### Finding a crystal with the wanted minimum optical phonon frequency among crystals of space group P3m1

Goal: find which of 12 crystals of space group P3m1 comes to a minimum optical phonon frequency of 39.0 cm⁻¹, within 4.0 cm⁻¹. I ran PBE in GPAW, one candidate after another. For each candidate, the mean nearest-neighbour distance from earlier calculations is as follows.

\begin{tabular}{lr}
\hline
candidate & mean nearest-neighbour distance (Å) \\
\hline
B2SbAs & 2.1373 \\
Si3C & 2.0368 \\
GaInBi2 & 2.8358 \\
SiGe5 & 2.4604 \\
TaSiC2 & 1.9728 \\
SiGe3 & 2.4508 \\
LaAgTeO & 2.4781 \\
Al3BiSbP & 2.5521 \\
Zn3TeSeS & 2.4661 \\
ZnHgTeSe & 2.6408 \\
Zn2TeS & 2.4398 \\
Si3GeSn2 & 2.4609 \\
\hline
\end{tabular}

Earlier results for crystals of space group P3m1 show that those with a larger mean nearest-neighbour distance mostly have a lower minimum optical phonon frequency. I used this to guide the choice. The search starts at LaAgTeO, whose minimum optical phonon frequency is 47.6 cm⁻¹. Too high. I moved to Al3BiSbP, whose mean nearest-neighbour distance is larger at 2.5521 Å, and got 38.2 cm⁻¹. This crystal fits the target within the tolerance, and I stopped the search after two runs.